So here's the problem: of 8 crystals of space group P4/mmm that contain platinum, which one has an elastic constant C11 of 251 GPa, to within 6 GPa? We'll compute the elastic constant C11 one candidate at a time, with PBEsol in VASP.

From earlier calculations, we already know the volume per atom of each candidate:

| candidate | volume per atom (Å³) |
|---|---|
| Al4CoPtRu2 | 13.0 |
| NbPtRu2 | 14.5 |
| InCuPt2 | 15.2 |
| InPt5P | 15.5 |
| GaPt5P | 14.9 |
| AlPt5P | 14.8 |
| NiPt2Ru | 13.5 |
| K4NiPtH4 | 19.4 |

For crystals of space group P4/mmm that contain platinum, the volume per atom and the elastic constant C11 have mostly moved in opposite directions in earlier results: a larger volume per atom, a lower elastic constant C11. That tells us where to look next.

So we try GaPt5P first, and the elastic constant C11 is 325 GPa.

The value is above the target, so we move to InPt5P, with its larger volume per atom of 15.5 Å³. It gives 311 GPa.

We're over the target, so the next candidate should have a larger volume per atom. K4NiPtH4 has 19.4 Å³, and it comes out at 34 GPa.

We've now done three runs, and it's worth stepping back. The pattern in the results, together with the search rule, points to a volume per atom between 15.5 Å³ and 19.4 Å³. When we check the candidates we haven't run yet, none of them has a value there. So we stop here without a match, and the closest result remains 311 GPa for InPt5P.